## Search among crystals that contain zirconium for a wanted maximum zone-centre phonon frequency without LO shift

We searched 9 crystals that contain zirconium for one with a maximum zone-centre phonon frequency without LO shift of 365.68 cm⁻¹, within 20.00 cm⁻¹, calculating the maximum zone-centre phonon frequency without LO shift of each candidate in turn with PET-OMAD-S in UPET 0.3.1.

Before the search began, we collected the mean nearest-neighbour distance of each candidate from earlier calculations, as shown in the table.

| candidate | structure | mean nearest-neighbour distance (Å) |
|---|---|---|
| ZrHfSi2O8 | C222 | 1.830 |
| ZrTiO4 | Cmmm | 1.984 |
| ZrTaNbN3 | Imm2 | 2.182 |
| ZrHfS4 | P-4m2 | 2.513 |
| Zr3Hf3Al6C10 | P-3m1 | 2.129 |
| Zr5Nb2N7 | C2/m | 2.222 |
| Zr2Fe | I4/mcm | 2.678 |
| ZrTaCN | P4/mmm | 2.241 |
| PbZrO3 | P4mm | 2.132 |

Previous results for crystals that contain zirconium pointed to a lower maximum zone-centre phonon frequency without LO shift in those with a larger mean nearest-neighbour distance, and this served as the guide for the search. The calculation for the first candidate, Zr5Nb2N7, gave 570.63 cm⁻¹. That was too high, so a crystal with a larger mean nearest-neighbour distance came next: ZrHfS4, whose mean nearest-neighbour distance was 2.513 Å. It gave 373.28 cm⁻¹. That result matched 365.68 cm⁻¹ within the tolerance, so the search stopped after two runs.